Runs with PET-OMAD-S in UPET 0.3.1 are used to locate the pressure at which the density of NiIrRu2Si8 (R3m) equals 6.678 g/cm³, within 0.030 g/cm³. The calculations can be done at 0, 5, 10, 15 and 20 GPa and at no other settings.

First run at 10 GPa: 6.840 g/cm³. So far the value is too high. The next run uses 0 GPa, chosen because pressure raises the density. It gives 6.497 g/cm³. A straight line through the last two runs reaches the target at about 5.3 GPa. Nearest available setting 5 GPa: 6.679 g/cm³. That meets the target 6.678 g/cm³ within tolerance. Search stopped after three runs.